Among 10 films with (100) faces, one with an ionisation energy within 0.100 eV of 4.764 eV is sought. Calculations with PBEsol in the unnamed plane-wave code are run for one candidate at a time. For each candidate, the band gap is already known from earlier calculations:

| candidate | crystal structure | film | band gap (eV) |
|---|---|---|---|
| Al2GaInN4(100) | I-4 | 6.8 Å | 0.2 |
| ZrHf3O8(100) | Cmmm | 6.8 Å | 4.0 |
| Rb2SiI5Br(100) | I4mm | 3.9 Å | 1.0 |
| CaLi2SiO4(100) | I-42m | 5.0 Å | 3.6 |
| ZrHfO4(100) | Pmmn | 8.9 Å | 3.1 |
| HfO2(100) | P2_1/c | 5.0 Å | 3.6 |
| Cu2GeSe2S(100) | Cmc2_1 | 17.3 Å | 0.3 |
| YTaO4(100) | P2_1 | 5.1 Å | 3.0 |
| SiGeN2O(100) | P2_1 | 4.8 Å | 2.8 |
| MgH2(100) | rutile | 15.6 Å | 3.1 |

For films with (100) faces, earlier results suggest that the ionisation energy is mostly higher where the band gap is larger. Candidates are chosen with this in mind.

The first candidate is YTaO4(100), and its ionisation energy comes out as 6.749 eV. The result exceeds the target. Moving to a smaller band gap, the next candidate is Cu2GeSe2S(100) (0.3 eV), which gives 4.761 eV. That is within the tolerance: the crystal sought is Cu2GeSe2S(100), with 4.761 eV, found after two runs.